# Step by step: choosing the strain along [100] under uniaxial stress for a wanted volume per atom in Ba2YCu3O7 (Pmmm)

The task was to find the strain along [100] under uniaxial stress that brought the volume per atom of Ba2YCu3O7 (Pmmm) to 13.885 Å³, within 0.006 Å³. Each run was a MACE-MPA-0 calculation done in MACE 0.3.16. We restricted ourselves to 0, +1, +2 and +3 %, because no calculations could be carried out at any other setting.

As a starting point we chose +1 %. The result was 13.802 Å³.

At this point the value was too low. We knew that stretching a crystal usually gives it more volume, so we chose +2 % as the next setting, on the side that this pointed to. It gave 13.843 Å³.

A straight line through the last two runs reached the target at about +3.0 %. The nearest setting available was +3 %, which gave 13.886 Å³.

That result fell within the tolerance of the target, and we ended the search after three runs.